### MgZn5O6 (P3m1): finding the right strain along [1-100] under uniaxial stress for a target uniaxial stress

Goal for MgZn5O6 (P3m1): find the strain along [1-100] under uniaxial stress at which its uniaxial stress reaches −1.8 GPa, within 0.4 GPa. We calculate this with PET-OMat-S+D3(BJ) in UPET. The available settings are limited to -3, -1.5, +1.5 and +3 %, and the answer must be sought among these.

We started at +1.5 % and got 1.8 GPa.
The value so far is too high. Since more stretching needs more tensile stress, the next run uses −3 %, which gives −3.4 GPa.
Going by a linear estimate, about −1.6 %. The nearest setting is −1.5 %, giving −1.8 GPa.
Close enough to −1.8 GPa, so we're done.